# Search over pressure for a chosen mean nearest-neighbour distance of CaHfAl2O6 (Imm2)

For CaHfAl2O6 (Imm2), the pressure that gives a mean nearest-neighbour distance of 1.9139 Å, within 0.0020 Å, is sought with PET-OMat-S calculations in UPET 0.3.1. Only the settings 0, 3, 6, 9 and 12 GPa are available for runs.

Run one: 0 GPa, with 1.9491 Å. Because pressure usually brings the atoms closer together, a value that is too high points to 3 GPa. That setting gives 1.9402 Å.

A linear estimate from the last two runs puts the target near 11.9 GPa. The closest setting, 12 GPa, yields 1.9145 Å. The result lies within tolerance, and the search is complete after three runs.